Problem: determine the biaxial strain in the (0001) plane that gives Al5InN6 (P31m) a maximum zone-centre phonon frequency without LO shift of 796 cm⁻¹ ± 4 cm⁻¹. Method: PET-OMAD-S, as run in UPET. Runs can be carried out at -3, -1.5, 0, +1.5 and +3 %, and at no other setting.

Starting at 0 %, the calculation gives 747 cm⁻¹. The target is higher than this. A second run, at +3 %, is needed to see in which direction to proceed, and it gives 704 cm⁻¹. A straight line through the last two points puts the target near -3.4 %. We run at -3 %, the nearest available setting, and obtain 794 cm⁻¹. This agrees with the target of 796 cm⁻¹ to within the tolerance, which ends the search after three runs.